We look for a crystal among 12 crystals that contain tungsten whose density of states near the Fermi level is 1.012 states/eV per atom, to within 0.040 states/eV per atom. Each candidate is calculated in turn, using r2SCAN in GPAW. Structural relaxation was done separately, using PBEsol.

The table below lists the mean atomic mass of each candidate, which is already known.

```
candidate   structure  mean atomic mass (u)
NbW3       Cu3Au type                161.11
TaNbW2           Pmmm                160.38
AlRu2W        Heusler                103.24
TaW2Mo           Pmmm                161.15
WSiGe            C2/m                 94.85
WSiC2             R3m                 58.99
WO2            rutile                 71.95
WMoSi4           Cmmm                 65.36
TiW2        CdI2 type                138.52
WMoSi3Ge           Cm                 72.78
TaWMoP3           P-6                 92.28
TaWMo2           Cmm2                139.17
```

Among crystals that contain tungsten, a higher mean atomic mass mostly goes with a higher density of states near the Fermi level. The search uses this rule to choose the next candidate.

The search begins with WMoSi4, which gives a density of states near the Fermi level of 0.069 states/eV per atom. The result falls short of the target. So we choose NbW3, whose mean atomic mass is higher at 161.11 u. Its result is 1.381 states/eV per atom. A straight line through the last two results puts the target at a mean atomic mass of about 134.18 u. Of the crystals left, TiW2 comes nearest with 138.52 u, and it gives 0.979 states/eV per atom. The tolerance is met by this crystal. The search took three runs in total.